### A target density among crystals of space group F-43m

Among 12 crystals of space group F-43m, we look for one with a density of 6.577 g/cm³, to within 0.300 g/cm³. Candidates are calculated one after another with PBEsol in VASP.

Known in advance for every candidate: the mean atomic mass.

| candidate | mean atomic mass (u) |
|---|---|
| Li5AsO | 17.95 |
| Li2PdSb | 60.52 |
| LaScAl4 | 48.63 |
| TiCu2Ag | 70.71 |
| BaLaMg4 | 62.24 |
| BaCaZrHfO6 | 54.31 |
| KLaTiNbO6 | 41.48 |
| LiInFe4O8 | 33.80 |
| Li2InPd | 58.78 |
| LuYZnOs | 129.87 |
| Al4GaHgSe8 | 72.14 |
| SrScIr4 | 150.24 |

For crystals of space group F-43m, earlier results indicate that the density is mostly higher where the mean atomic mass is higher. The choice of candidates follows this trend. The first candidate is TiCu2Ag. Its density comes out at 8.451 g/cm³. The last result is too high, so the next candidate has a lower mean atomic mass: LaScAl4, with 48.63 u. It gives 4.037 g/cm³. Linear estimate: mean atomic mass about 61.34 u. Nearest remaining candidate: Li2PdSb, 60.52 u. Result: 6.452 g/cm³. This crystal meets the target 6.577 g/cm³ within the tolerance, so it is the one sought. The search ends after three runs.